## Finding the biaxial strain in the (110) plane that gives C (diamond) a target volume per atom

Runs with PBE in VASP are used to find the biaxial strain in the (110) plane at which the volume per atom of C (diamond) equals 5.962 Å³ within 0.020 Å³. Calculations are available only at the following settings: 0, +1, +2 and +3 %.

A first calculation at 0 % yields 5.704 Å³.

So far the result is too low. It is known that stretching a crystal usually gives it more volume. The search therefore continues with +1 % and obtains 5.811 Å³.

A straight line through the last two runs reaches the target at about +2.4 %. The nearest available setting is +2 %, which gives 5.920 Å³.

Moving further in the same direction, to +3 %, gives 6.031 Å³.

Neither +2 % nor +3 % gives a result within the tolerance, although the target of 5.962 Å³ falls between them and no setting lies in between. Of the two, +2 % comes closer, with 5.920 Å³. A straight line through both results meets the target at roughly +2.4 %.